# Screening crystals that contain tantalum for a given formation energy

One candidate at a time, PBEsol calculations in SIESTA 5.4.2 give the formation energy of 8 crystals that contain tantalum, until one reaches -0.76 eV/atom within 0.10 eV/atom.

The table below gives the known mean atomic mass of every candidate.

| candidate | structure | mean atomic mass (u) |
|---|---|---|
| TaV | Cmmm | 115.9 |
| TaNbN2 | P-6 | 75.5 |
| Ta5NbS4O4 | Pm | 85.0 |
| Ta2Ni | I4/mcm | 140.2 |
| TaCo2Rh | P4/mmm | 100.4 |
| TaNb7C4N4 | C2 | 58.5 |
| Ba2TaFeO6 | P4/mmm | 60.7 |
| BaTaO3 | P6_3/mmc | 73.3 |

Earlier results for crystals that contain tantalum show that those with a higher mean atomic mass mostly have a higher formation energy. This guides the choice among the candidates.

1. The first candidate is Ba2TaFeO6, with a formation energy of -2.82 eV/atom.
2. Since the value falls short of the target, TaV follows, with a higher mean atomic mass of 115.9 u. It yields 0.08 eV/atom.
3. The last two results, joined by a straight line, reach the target at a mean atomic mass of about 99.9 u. Next comes TaCo2Rh, the closest left at 100.4 u, which gives -0.36 eV/atom.
4. A straight line through the last two results puts the target at a mean atomic mass of about 86.3 u. Of the remaining candidates, Ta5NbS4O4 comes nearest, with 85.0 u, and it gives -1.53 eV/atom.

No crystal meeting the condition was found in four runs. Taken together with the guiding rule, the results narrow the wanted mean atomic mass to the interval between 85.0 u and 100.4 u. The untried candidates all lie outside it, so the search ends. The closest value obtained was -0.36 eV/atom, for TaCo2Rh.